Which crystal has an effective electron mass of 0.83 mₑ, within 0.03 mₑ? There are 12 crystals of space group Fm-3m to choose from. We calculate the effective electron mass for one at a time, with PBE in VASP.

From earlier calculations, each candidate has a known band gap. The table gives them.

| candidate | band gap (eV) |
|---|---|
| Ba2TaAlO6 | 3.53 |
| Rb2CdHgF6 | 1.68 |
| Cs2TlMoF6 | 1.84 |
| K2CuBiBr6 | 0.62 |
| Rb2KScH6 | 2.95 |
| Ca2MgTeO6 | 2.58 |
| Rb2SiF6 | 6.98 |
| LiLaSn2O6 | 1.40 |
| YF3 | 5.72 |
| Rb2TaNbO6 | 1.70 |
| SrPb2TeO6 | 2.12 |
| Cs2AgSbI6 | 0.42 |

For crystals of space group Fm-3m, earlier results link the two properties: a larger band gap mostly comes with a larger effective electron mass. This tells us which candidate to try.

The first candidate is SrPb2TeO6. Its effective electron mass comes out as 0.35 mₑ. The value is below the target. The next candidate should have a larger band gap. We take YF3, whose band gap is 5.72 eV. The result is 0.90 mₑ. We are too high. A crystal with a smaller band gap should help. Ba2TaAlO6 has 3.53 eV and gives 0.89 mₑ. The value exceeds the target. Next is Rb2KScH6, with a smaller band gap, namely 2.95 eV. The calculation gives 0.82 mₑ. This matches the target of 0.83 mₑ, so this crystal is the answer.